Which strain along [001] under uniaxial stress gives CoCu2Ag (Pmm2) a density of 9.659 g/cm³, within 0.006 g/cm³? We address this with PBEsol calculations in Quantum ESPRESSO. Calculations are available only at -1.6, -0.8, 0, +0.8 and +1.6 %.

Our first run uses +0.8 % and returns 9.690 g/cm³.

The current result is too high. It is known that stretching a crystal usually lowers its density. This points to +1.6 %, which yields 9.661 g/cm³.

This is within the tolerance, so no further run is needed.